**Dependence of the minimum direct gap of Al2GaInO6 (R3) on the biaxial strain in the (0001) plane**

A search was made for the biaxial strain in the (0001) plane at which the minimum direct gap of Al2GaInO6 (R3) equals 5.639 eV to within 0.030 eV, using PBE0@PBE as implemented in GPAW. The crystal structures used in these calculations had previously been relaxed with PBE. Calculations are available only at -1.2, 0, +1.2 and +2.4 %, so the search is confined to these settings.

A first run at 0 % produces 5.512 eV.

To learn how the value responds, a second run at -1.2 % follows the first, too low, result. It gives 5.635 eV.

This lies within the tolerance, and the search ended there.